Finding the biaxial strain in the (0001) plane that gives BiSbSe3 (R3m) the wanted volume per atom

At which biaxial strain in the (0001) plane does the volume per atom of BiSbSe3 (R3m) reach 25.58 Å³, within 0.02 Å³? To answer this, we ran PET-OMAD-S+D3(BJ) calculations in UPET 0.3.1. The available runs cover -0.5, 0, +0.5 and +1 %, and nothing in between or beyond.

At 0 %, the first result is 25.68 Å³. The value so far is too high. Since stretching a crystal usually gives it more volume, the next setting to try is −0.5 %, which gives 25.58 Å³. That counts as a match for the target, and the search ends here after two runs.